We now ask at which share of Ba replaced by Li the lattice parameter a of Ba (bcc) reaches 4.616 Å, to within 0.070 Å, and we answer this with calculations using PBEsol in VASP. Here the choice is limited: a run can be performed at 0, 25, 50, 75 and 100 %, and at no other setting.

Our first run is made at 75 % and returns 4.031 Å. Since the result is too low and one point does not reveal the direction, we try 100 % next and obtain 3.425 Å. By a linear estimate from the last two runs, the target should lie at about 51 %. The run at 50 %, the nearest setting available, gives 4.328 Å. If we draw a straight line through the last two results, it meets the target at roughly 34 %. We therefore run at 25 %, the closest setting available, and obtain 4.586 Å. The result therefore lies close enough to the target of 4.616 Å, and we stop after four runs.